Goal: among 13 crystals that contain boron, find one whose band gap is 0.981 eV, allowing 0.060 eV either way. We run r2SCAN in VASP for one candidate at a time. We relaxed the structures with PBE first and then ran the calculations on them. For each candidate the mean atomic mass is already available:

```
candidate   structure  mean atomic mass (u)
FeCoB2         Pmn2_1                 34.10
LaPt2B         P6_222                134.97
In4BSb5           R3m                107.89
TaBC2             R3m                 53.95
B3PN2            Imm2                 15.24
YGaBN3           P3m1                 35.24
Mn6AlBSb          P-6                 54.35
Al2B2PN3           Cm                 18.57
Ga2B3PN4         Imm2                 25.89
Al2Ga2BP5         R3m                 35.91
LuNi2B2C       I4/mmm                 54.33
B4As3N           Pmm2                 35.25
Al4B4As3N5       P3m1                 27.87
```

Earlier results for crystals that contain boron show that those with a higher mean atomic mass mostly have a smaller band gap. We use that to pick the next candidate.

Our first calculation is for LaPt2B. The result is 0.000 eV. Since that falls short, we go for a lower mean atomic mass. In4BSb5, with a mean atomic mass of 107.89 u, gives 0.000 eV. The result is below the target, so we move to a lower mean atomic mass and try LuNi2B2C, at 54.33 u. It gives 0.000 eV. That is too low. The next candidate, B3PN2, has a lower mean atomic mass (15.24 u) and gives 0.969 eV. This crystal meets the target of 0.981 eV within the tolerance, and the search ends.